We want to find, among 16 crystals that contain oxygen, a crystal whose density is 2.305 g/cm³, allowing 0.200 g/cm³. The density is calculated for one candidate after another with PBEsol in VASP 6.6.1.

The table below lists the known mean atomic mass of each candidate.

| candidate | mean atomic mass (u) |
|---|---|
| AgAu7O4 (P2/m) | 129 |
| Mg3ZnO4 (C2/m) | 25 |
| TiFeO4 (I-4m2) | 28 |
| MnSO4 (Cmcm) | 25 |
| K2PbO2 (Immm) | 63 |
| RbLaCuO3 (Imm2) | 56 |
| HfVO4 (R-3m) | 49 |
| Li3GaO3 (R32) | 20 |
| Cr2MoO9 (P-3m1) | 29 |
| MgGeO3 (Cm) | 29 |
| InCu7O4 (P2/m) | 52 |
| Ta2PdO6 (P-42_1m) | 63 |
| ZrTi2NbO8 (I-4m2) | 34 |
| Hf2NbMoO8 (Amm2) | 56 |
| Hf2TiVO8 (C222) | 49 |
| SrMoSO2 (P4/mmm) | 50 |

Earlier results for crystals that contain oxygen show that those with a higher mean atomic mass mostly have a higher density, and this guides the choice. We start with Mg3ZnO4, which gives 4.451 g/cm³. Since the value is too high, we pick a candidate with a lower mean atomic mass. That is Li3GaO3, at 20 u, which yields 2.432 g/cm³. The search is complete after two runs, since this crystal meets the requirement.